I looked for the biaxial strain in the (10-10) plane at which the mean nearest-neighbour distance of AlBAsN (R3m) comes to 1.804 Å, within 0.001 Å, using r2SCAN in VASP 6.6.1. The available settings for runs are 0, +0.8, +1.6 and +2.4 %, and no others.

The first run, at +2.4 %, gives 1.808 Å.

The value so far is too high. Since stretching a crystal usually moves its atoms apart, the next run was +0.8 %, which gave 1.800 Å.

Drawing a straight line through the last two results puts the target near +1.60 %. I ran the nearest setting, +1.6 %, and got 1.804 Å.

The result is within the tolerance. The search is finished after three runs.